## Search over biaxial strain in the (001) plane for the volume per atom of Zr3HfO8 (I-42m)

Looking for the biaxial strain in the (001) plane that gives Zr3HfO8 (I-42m) a volume per atom of 11.40 Å³ (within 0.02 Å³). Using PET-MAD-S 1.6 in UPET 0.3.1. We can compute at 0, +0.75, +1.5 and +2.25 % and at no other settings.

First run at 0 %: 11.26 Å³. The result is too low. From physics, stretching a crystal usually gives it more volume. So the search goes to +0.75 %. It gives 11.40 Å³. Close enough to 11.40 Å³. Search done after two runs.